## Screening crystals of space group P6_3/mcm that contain gallium for a target formation energy

This search covers 10 crystals of space group P6_3/mcm that contain gallium. The target formation energy is −0.15 eV/atom, with a tolerance of 0.02 eV/atom. One candidate at a time is calculated with PBE, using VASP 6.6.1.

Earlier calculations give the volume per atom of each candidate. The table lists them.

```
candidate    volume per atom (Å³)
V2Mn3Ga3                     14.7
Hf3V2Ga3                     17.2
Zr5Ga3Co                     19.1
Ca6GaN5                      17.7
Ti2Cr3Ga3Au                  15.6
Mn5Ga3B                      12.4
Cr5Ga3Ag                     14.3
Hf3Mn2Ga3                    16.9
Zr3V2GaSn3                   19.5
Ba6GaN5                      25.1
```

Among crystals of space group P6_3/mcm that contain gallium, a larger volume per atom mostly goes with a lower formation energy. Earlier results show this. We use it to choose the next candidate.

First, Ba6GaN5 is calculated. Its formation energy is −0.46 eV/atom.

This is below the target. A smaller volume per atom should help. Zr3V2GaSn3 has a volume per atom of 19.5 Å³, and its result is −0.39 eV/atom.

The value lies below the target. So the next candidate should have a smaller volume per atom. We take Hf3Mn2Ga3, whose volume per atom is 16.9 Å³. The result is −0.33 eV/atom.

The result is too low. The search moves to a smaller volume per atom. The next candidate is V2Mn3Ga3, at 14.7 Å³. It yields −0.02 eV/atom.

A straight line through the last two results puts the target at a volume per atom of about 15.6 Å³. Among the remaining candidates, Ti2Cr3Ga3Au comes nearest, at 15.6 Å³. It gives −0.05 eV/atom.

The guiding rule and the results so far point to a volume per atom between 15.6 Å³ and 16.9 Å³. Among the untried candidates, none falls in this interval. The search therefore ends here. Of all the results, Ti2Cr3Ga3Au's value of −0.05 eV/atom came closest.